TiTaC2 (Pmmn) and its volume per atom: a scan of strain along [100] under uniaxial stress

To find the strain along [100] under uniaxial stress giving TiTaC2 (Pmmn) a volume per atom of 10.50 Å³ (tolerance 0.01 Å³), a series of PBEsol calculations was carried out in the unnamed plane-wave code. Results can only be obtained for 0, +0.8, +1.6 and +2.4 %.

The search begins at 0 %, which gives 10.45 Å³. At this stage the result is too low. It is known that stretching a crystal usually gives it more volume, so the search moved to +0.8 %, which gave 10.50 Å³. That is close enough to the target of 10.50 Å³, and the search stops after two runs.